We look for the biaxial strain in the (0001) plane that brings the density of NbSnSe2S2 (P3m1) to 5.339 g/cm³ (tolerance 0.010 g/cm³), calculating with rev-vdW-DF2 in VASP. Settings available for runs: -1.6, -0.8, 0, +0.8 and +1.6 %. Intermediate values are not covered.

The search begins at 0 %, with a result of 5.272 g/cm³. Stretching a crystal usually lowers its density. With the value so far too low, the search continues at −1.6 %, which yields 5.393 g/cm³.

A straight line through the two latest runs hits the target near −0.89 %, so the next run is at −0.8 %. It gives 5.332 g/cm³. This matches the target of 5.339 g/cm³ within tolerance. The search stops after three runs.